Among 12 crystals of space group I4/mmm, one with a maximum zone-centre phonon frequency without LO shift of 243.07 cm⁻¹, within 20.00 cm⁻¹, is sought. Each candidate gets its own PET-MAD-S 1.6 calculation in UPET 0.3.1.

Known mean nearest-neighbour distance of the candidates, taken from earlier calculations:

| candidate | mean nearest-neighbour distance (Å) |
|---|---|
| TiTa2W2C5 | 2.163 |
| Nb7V | 2.830 |
| ZrTi2N3 | 2.102 |
| Li2BC2 | 1.739 |
| Ta2NbW5 | 2.780 |
| Cs2CdSnBr2Cl4 | 2.910 |
| Rh2IrSn | 2.763 |
| ScAg3Cl4F2 | 2.323 |
| Pd3Mo | 2.726 |
| NbAl3 | 2.714 |
| TaW2 | 2.763 |
| SrLi2Ta2S7 | 2.483 |

For crystals of space group I4/mmm, earlier calculations found a lower maximum zone-centre phonon frequency without LO shift mostly where the mean nearest-neighbour distance is larger. The next candidate is picked on that basis.

A first calculation for ZrTi2N3 gives 564.76 cm⁻¹. The value lies above the target. A larger mean nearest-neighbour distance is called for, and ScAg3Cl4F2, at 2.323 Å, gives 582.28 cm⁻¹. The result for ScAg3Cl4F2 moved away from the target, against the rule of thumb, so the mean nearest-neighbour distance is not all that counts. The search goes on. Since the value is too high, NbAl3 is tried next for its larger mean nearest-neighbour distance of 2.714 Å. It gives 348.44 cm⁻¹. The last two results give a linear estimate of about 2.890 Å for the mean nearest-neighbour distance. Among the remaining crystals Cs2CdSnBr2Cl4 is closest, at 2.910 Å. It gives 242.30 cm⁻¹. The search ends here, with this crystal as the answer.